The biaxial strain in the (0001) plane at which W3MoS8 (P-6m2) attains a chosen mean nearest-neighbour distance

Using SIESTA with LDA, we looked for the biaxial strain in the (0001) plane at which W3MoS8 (P-6m2) attains a mean nearest-neighbour distance of 2.368 Å, accepting results within 0.001 Å. Runs are available at -4.5, -3, -1.5 and 0 % and at no other settings.

The first run, at 0 %, gives 2.392 Å. The value so far is too high. Since stretching a crystal usually moves its atoms apart, the next run moved to -3 %, which gave 2.375 Å. The linear estimate based on the last two runs is about -4.2 %. Running at -4.5 %, the nearest setting on offer, gives 2.368 Å. This is within the tolerance of the target value, so the search ends here after three runs.